I search 12 crystals of two elements for a density of 6.46 g/cm³ ± 0.10 g/cm³, calculating one candidate after another with LDA+SOC in VASP.

Below, I list the known mean atomic mass of every candidate.

```
candidate            mean atomic mass (u)
SnS2 (CdI2 type)                     60.9
CdSe (zinc blende)                   95.7
SnSe2 (CdI2 type)                    92.2
InP (zinc blende)                    72.9
SnTe (R3m)                          123.2
HfS2 (CdI2 type)                     80.9
Li2S (antifluorite)                  15.3
GaP (zinc blende)                    50.3
MgSe (rock salt)                     51.6
PbS2 (P4_2/nmc)                      90.4
AgSn2 (R-3m)                        115.1
TiPd3 (Cu3Au type)                   91.8
```

For crystals of two elements, earlier results show mean atomic mass and density mostly rising together: a higher mean atomic mass usually means a higher density. I pick candidates accordingly.

1. The search begins with Li2S, with a density of 1.75 g/cm³.
2. That is too low, so I turn to a crystal with a higher mean atomic mass: HfS2, at 80.9 u. It gives 6.49 g/cm³.

That puts it within the tolerance of the target, so this is the crystal sought, found after two runs.